Aim: find among 12 crystals of four elements one whose effective electron mass is 0.68 mₑ, within 0.03 mₑ. Candidates are run one by one with PBEsol in VASP 6.6.1. Values of minimum direct gap already calculated for the candidates:

| candidate | minimum direct gap (eV) |
|---|---|
| TaNb2PO10 (P4mm) | 0.456 |
| Ba3Na3BiP2 (P-6) | 0.454 |
| GaInSn2O6 (R3) | 1.454 |
| Pb5Te2SeS2 (R3m) | 1.192 |
| LaSc2InO6 (R3) | 3.164 |
| Ba8P4H2O (I4/mmm) | 0.553 |
| Zn2InPN4 (I-4) | 1.873 |
| CaHfAl2O6 (I-42m) | 3.092 |
| BaSr2Ti3O9 (P4/mmm) | 2.065 |
| Sc2Al3BN6 (Cm) | 3.031 |
| Ba2HfPbO6 (I4/m) | 2.252 |
| Al3In3As4P2 (Cm) | 0.877 |

Previous results suggest that, for crystals of four elements, the effective electron mass is mostly larger where the minimum direct gap is larger. Candidates are picked with this in mind. The first candidate is Sc2Al3BN6, and its effective electron mass comes out as 1.27 mₑ. Too high. Moving to a smaller minimum direct gap, we try GaInSn2O6 (1.454 eV), which gives 1.00 mₑ. That is too high, so a crystal with a smaller minimum direct gap is next: Ba8P4H2O, whose minimum direct gap is 0.553 eV. It gives 0.22 mₑ. On a straight line through the last two results, the target would lie at a minimum direct gap of roughly 1.084 eV. Among the remaining candidates Pb5Te2SeS2 comes closest, with 1.192 eV. It gives 0.66 mₑ. This crystal meets the target of 0.68 mₑ, so no further candidates need checking.